# Finding the biaxial strain in the (0001) plane that gives InP (wurtzite) a set volume per atom

At which biaxial strain in the (0001) plane would the volume per atom of InP (wurtzite) come to 27.5 Å³, within 0.1 Å³? We answered this with GFN1-xTB runs in tblite. The search was limited to the settings for which runs were possible, namely -2, -1, 0, +1 and +2 %.

The search began at 0 %, with a result of 26.7 Å³. +2 % came next and gave 27.4 Å³. It was chosen because the value had been too low and stretching a crystal usually gives it more volume. The value was within the tolerance, which ended the search.